Question: which of 12 films with (11-20) faces that contain oxygen has an electron affinity of 4.294 eV, within 0.100 eV? The electron affinity is calculated with PBEsol in the unnamed plane-wave code, one candidate at a time. The band gap of each candidate is known from earlier calculations. The table lists them.

| candidate | crystal structure | film | band gap (eV) |
|---|---|---|---|
| Y2ZnNiO6(11-20) | R-3 | 8.1 Å | 0.326 |
| ScZnAlO4(11-20) | R3m | 6.4 Å | 3.158 |
| BaRu2O6(11-20) | P-31m | 5.3 Å | 0.366 |
| GaBiTeO6(11-20) | P312 | 7.8 Å | 1.957 |
| SrTa2O6(11-20) | P-31m | 7.9 Å | 4.243 |
| TiAlBi2O6(11-20) | R-3 | 11.1 Å | 1.052 |
| LaGdO3(11-20) | – | 7 Å, La at the surface | 2.523 |
| RbSrCO3F(11-20) | P-6m2 | 7.9 Å | 3.619 |
| InCuO2(11-20) | R3m | 3.4 Å | 0.833 |
| CaSnO3(11-20) | R-3 | 11.0 Å | 2.330 |
| ScGaO3(11-20) | R3c | 5.2 Å | 2.937 |
| LiAlO2(11-20) | R-3m | 5.6 Å | 3.516 |

For films with (11-20) faces that contain oxygen, earlier results indicate that the electron affinity is mostly smaller where the band gap is larger. The search uses this to decide which candidate to try.

The first candidate is BaRu2O6(11-20). Its electron affinity is 4.688 eV. Too high, so the search moves to a larger band gap. InCuO2(11-20) has 0.833 eV and gives 4.335 eV. This is the crystal searched for. The search ends.